The task is to find out at which biaxial strain in the (100) plane the strain normal to the plane of AlCuTe2 (I-42d) equals -3.8 %, within 0.4 %, using calculations with MACE-MPA-0+D3(BJ) in MACE. The available settings are -3, -1.5, +1.5 and +3 %, and runs can only be done at these values.

The first run, at +1.5 %, gives -1.9 %. So far the value is too high. Here some physics helps: a crystal that is stretched in a plane usually gets thinner across it. Following that, we try +3 % and get -4.0 %. Good, that lies within the tolerance of the target value. The search ends here.